The task is to find, among 9 crystals of space group P3m1, one with a density of 8.55 g/cm³ ± 0.40 g/cm³. Candidates are calculated one by one with PBEsol in GPAW. The mean atomic mass of each candidate is already known:

```
candidate    mean atomic mass (u)
HfMoPC                         79
HfTa2CN2                       97
Ga2In2BiAs3                   100
LiScSeS                        41
Nb2Mo2CO3                      55
NbW3CN3                        87
Si4Ge3Sn2C3                    50
VMnCS                          37
Ga2SbAs3                       81
```

The candidates are crystals of space group P3m1. In earlier results for such crystals, a higher mean atomic mass mostly went with a higher density. This rule guides the search.

1. The first candidate is VMnCS. Its density comes out at 5.93 g/cm³.
2. The result lies below the target. Next is Nb2Mo2CO3, with a higher mean atomic mass of 55 u. It gives 8.43 g/cm³.

This crystal meets the target of 8.55 g/cm³. The search stops here.